## Which of the crystals of space group Pm has the wanted effective electron mass

Which of 16 crystals of space group Pm has an effective electron mass of 0.168 mₑ, to within 0.020 mₑ? The effective electron mass is calculated with LAK in VASP, one candidate at a time.

The band gap of every candidate is already known from earlier calculations. The values are these.

```
candidate	band gap (eV)
K2GeSnCl6	3.412
AlIn3N4	0.954
ZnGa2SnN4	0.823
ScGa2BN4	2.812
Al5Ga2In3As10	1.223
ScZnAlSnN4	1.427
AlIn3As4	0.729
BaTiSnPbO6	2.982
GaIn2BN4	1.158
GaIn2BP4	0.829
AlIn3P4	1.918
Al3BAs2P2	1.354
Sc2ZnSnN4	1.397
AlGa2BN4	3.667
Na2AsPH8O10	4.942
CsSrBr2Cl	4.948
```

In earlier results for crystals of space group Pm, the effective electron mass was mostly larger where the band gap was larger. This rule, limited to crystals of space group Pm, informs the selection.

For BaTiSnPbO6, the first candidate, the effective electron mass is 0.604 mₑ. Too high. The next candidate should have a smaller band gap, so AlIn3P4 (1.918 eV) is tried. It gives 0.154 mₑ. The crystal matches the target of 0.168 mₑ, so no further crystals need checking.